The aim was to find which of 11 crystals that contain nitrogen had a minimum direct gap of 1.26 eV, within 0.20 eV. The minimum direct gap was calculated for one candidate at a time with G0W0@PBE in VASP. Structure relaxation had been done earlier with PBEsol. The table below gives the known mean atomic mass of every candidate.

| candidate | structure | mean atomic mass (u) |
|---|---|---|
| ScAlInN3 | Imm2 | 38.13 |
| ZrRuN2 | R-3m | 55.08 |
| SnBN2Cl | I-4m2 | 38.60 |
| TiSiN2O | Cc | 23.99 |
| BN | zinc blende | 12.41 |
| NaTaN2 | R-3m | 57.99 |
| B2PN | P-4m2 | 16.65 |
| YSc2InN4 | P2/m | 43.71 |
| AlB5N6 | P3m1 | 13.76 |
| YScGaN3 | Imm2 | 40.93 |
| YGaN2 | Pmc2_1 | 46.66 |

The choice of candidates followed a trend seen in earlier results for crystals that contain nitrogen: where the mean atomic mass was higher, the minimum direct gap was mostly smaller.

The search began with AlB5N6, which gave 6.27 eV.

The result lay above the target. The next candidate, YScGaN3, had a higher mean atomic mass (40.93 u) and gave 2.51 eV.

A straight line through the two latest results set the target near a mean atomic mass of 49.96 u, so YGaN2, at 46.66 u, was calculated next. It gave 1.91 eV.

Linear estimate of the mean atomic mass at the target: about 52.87 u. Nearest remaining candidate: ZrRuN2 (55.08 u). Result: 1.25 eV.

This crystal met the target, so the search stopped here.